### Matching a required surface energy within films that contain tin

Which of 12 films that contain tin has a surface energy of 1.0 J/m², to within 0.1 J/m²? Each candidate is calculated in turn with PET-MAD-S 1.6 in UPET.

Each candidate's mean nearest-neighbour distance is already known from earlier work and is given in the table below.

| candidate | crystal structure | film | mean nearest-neighbour distance (Å) |
|---|---|---|---|
| CuAuSn2(001) | Pnnm | 6.5 Å | 2.6671 |
| CdSnO3(001) | Pnma | 11.1 Å | 2.0894 |
| Li2Sn5(100) | P4/mbm | 5.1 Å | 2.8958 |
| AuPtSn8(010) | C222 | 11.8 Å | 2.7890 |
| AgSnSe2(11-20) | R-3m | 6.1 Å | 2.6845 |
| InCu2Au2Sn(100) | I4mm | 4.0 Å | 2.5906 |
| LiCu2Sn(10-10) | P6_3/mmc | 7.3 Å | 2.4706 |
| Sn2Sb2Te4Se(010) | Cm | 12.2 Å | 2.8382 |
| Si2SnC3(100) | Imm2 | 8.1 Å | 1.8822 |
| AuPd2Sn2(11-20) | P3m1 | 4.4 Å | 2.7175 |
| SrSnP(100) | P4/nmm | 10.8 Å | 2.6384 |
| Pd2GeSn(100) | Pmn2_1 | 3.6 Å | 2.5171 |

Earlier results for films that contain tin show that those with a larger mean nearest-neighbour distance mostly have a lower surface energy, which guides the choice of candidate.

The search starts with SrSnP(100), which gives 0.8 J/m². The result falls short of the target, so a crystal with a smaller mean nearest-neighbour distance is needed. Pd2GeSn(100), with 2.5171 Å, gives 0.9 J/m². The search is complete after two runs, as this is the crystal sought.